The question addressed by these G0W0@PBE calculations in ABINIT is at which pressure the minimum direct gap of KF (rock salt) equals 10.2 eV, within a tolerance of 0.1 eV. The geometries of the crystals come from an earlier relaxation with r2SCAN. Runs can be performed at 0, 2.5, 5, 7.5 and 10 GPa, and at no settings in between.

A first calculation at 0 GPa returns 9.9 eV. The opening run sat at one end of the available settings, and the value it produced was too low. The remaining candidates all lie on one side, so 5 GPa comes next. Its result is 10.5 eV. According to a straight line through the previous two runs, the target lies at about 2.5 GPa. At 2.5 GPa, the setting closest to this, the calculation gives 10.2 eV. The value is close enough to the target, and the search ends after three runs.